This search goes through 10 films with (110) faces that contain selenium to find an electron affinity of 4.6 eV within 0.1 eV. The calculations use PBE in VASP, one candidate at a time. The table below gives the band gap of each candidate. All values come from earlier calculations.

```
candidate        crystal structure                     film  band gap (eV)
KAg3Se2(110)                  C2/m                   12.7 Å           1.51
Cd3TeSe2(110)                    –  13 Å, Te at the surface           0.89
Y2Si2SeO6(110)                   –  11 Å, Se at the surface           3.92
CaSeO3(110)                   Pnma                    7.8 Å           4.07
ZrSnSe4(110)                  Imma                   10.9 Å           0.62
GeSe2(110)                   I-42d                    8.6 Å           1.49
Sn4PbTe4Se(110)               I4mm                    9.6 Å           0.51
Ga2Ag2SeS3(110)                  –   8 Å, Se at the surface           1.68
SnSe2(110)                   I-42d                   13.4 Å           1.16
HgSe(110)              zinc blende                    8.9 Å           0.58
```

The choice of candidates is guided by earlier results for films with (110) faces that contain selenium. In these, the electron affinity is mostly smaller when the band gap is larger. For Ga2Ag2SeS3(110), the first candidate, the electron affinity is 4.2 eV. The value lies below the target. The next choice is GeSe2(110), with a smaller band gap of 1.49 eV. It gives 4.6 eV. This crystal meets the target within the tolerance. The search is complete.